I want to find the pressure at which CaMg2Sb2 (P-3m1) has a band gap of 1.58 eV, within 0.01 eV. For this I use GLLB-SC in GPAW 26.7.0. Before these calculations, the structures had been relaxed with another method, namely PBEsol. The runs I have available cover 0, 1, 2 and 3 GPa and nothing in between.

The first run, at 1 GPa, gives 1.65 eV. The result lies above the target, and a second run is needed to find the direction. At 3 GPa it comes out at 1.51 eV. From a straight line through the two latest points I estimate about 2.0 GPa. So I run at 2 GPa, the nearest setting available, and find 1.58 eV. That meets the target 1.58 eV within the tolerance, and I stop.